Searching crystals that contain strontium for a target shear modulus

9 crystals that contain strontium are candidates. Target shear modulus: 28.85 GPa, within 2.00 GPa. Each is calculated in turn with SevenNet-l3i5 in SevenNet.

Each candidate already has a calculated volume per atom, listed below.

```
candidate            volume per atom (Å³)
Sr3ZnFe2O6 (P4/mmm)                 14.29
BaSr2Hf3O9 (P-3m1)                  14.41
SrCa3 (Cu3Au type)                  45.35
BaSrZnP2 (Cmc2_1)                   27.44
SrCaHf2O4F4 (Pm)                    13.03
Sr3NbAlO7 (I4mm)                    13.68
Sr2Li2SeSF2 (P4mm)                  18.71
SrMnWO6 (P312)                      13.89
Sr2PtSeO6 (C2/m)                    15.36
```

For crystals that contain strontium, earlier results link a larger volume per atom mostly to a lower shear modulus, which guides the next choice.

Start with Sr3NbAlO7. Its shear modulus is 57.74 GPa. This is too high, so a crystal with a larger volume per atom is taken next: BaSrZnP2, whose volume per atom is 27.44 Å³. It gives 19.35 GPa. The result is too low, so Sr2Li2SeSF2 follows, its volume per atom smaller at 18.71 Å³. Result 28.62 GPa. This crystal meets the target of 28.85 GPa within tolerance. Search ends.